Screening crystals that contain indium for a particular volume per atom

Calculations with r2SCAN in VASP are used to identify which of 12 crystals that contain indium reaches a volume per atom of 12.46 Å³, within 0.80 Å³. The candidates are treated one at a time. The candidates are listed below together with their mean atomic mass, which is known beforehand.

```
candidate,structure,mean atomic mass (u)
ScGaIn4N6,P3,55
AlGaIn3Sb5,Cm,105
In6As5N,P31m,90
In4CdSb4Se,Cm,114
InCu,CsCl type,89
GaInAsP,Pmc2_1,73
La2In8Co,P4/mmm,114
Y2ScInN4,R3m,49
Y2AlInN4,P2/m,47
In5B2N7,R3m,50
Y7InO12,Pm,46
NaInS2,I-42d,50
```

Earlier results for crystals that contain indium show that those with a higher mean atomic mass mostly also have a larger volume per atom, and this guides the choice among the candidates. The first candidate is ScGaIn4N6, whose volume per atom comes out as 14.68 Å³. Too high, then. Moving to a lower mean atomic mass leads to Y2AlInN4 (47 u), for which the calculation returns 12.57 Å³. That matches the target of 12.46 Å³, so this crystal is the one being looked for.